Using PET-MAD-S 1.6+D3(BJ) in UPET 0.3.1, the elastic constant C11 is calculated for one candidate after another, in order to find which of 9 crystals of space group R3m that contain selenium reaches 61.41 GPa within 1.00 GPa.

The table below lists the formation energy of each candidate, as obtained in earlier calculations.

```
candidate	formation energy (eV/atom)
BiSbSe3	-0.3658
InBiTeSe2	-0.4620
Al4TeSe2S	-0.7351
In4TeSe2S	-0.6169
Zn2Cd3Se2S3	-0.8419
Ga4TeSe2S	-0.6261
MgZn4SeS4	-1.1143
Zn4SnSe2S3	-0.7853
ZnHgSeS	-0.5474
```

Among crystals of space group R3m that contain selenium, the elastic constant C11 has in earlier results mostly fallen as the formation energy rises, and the search is guided accordingly.

The search begins with InBiTeSe2. Its elastic constant C11 is calculated to be 46.52 GPa. As the value falls short of the target, the next candidate should have a lower formation energy. This is Ga4TeSe2S, at -0.6261 eV/atom, which gives 94.75 GPa. The last two results, joined by a straight line, point to a formation energy of about -0.5127 eV/atom. The nearest candidate left is ZnHgSeS (-0.5474 eV/atom), which gives 81.72 GPa. Since the required formation energy should lie between -0.5474 eV/atom and -0.4620 eV/atom, as the results and the guiding rule indicate, and since no untried candidate has a formation energy in that interval, the search closes without a result. The closest value found was InBiTeSe2's, 46.52 GPa.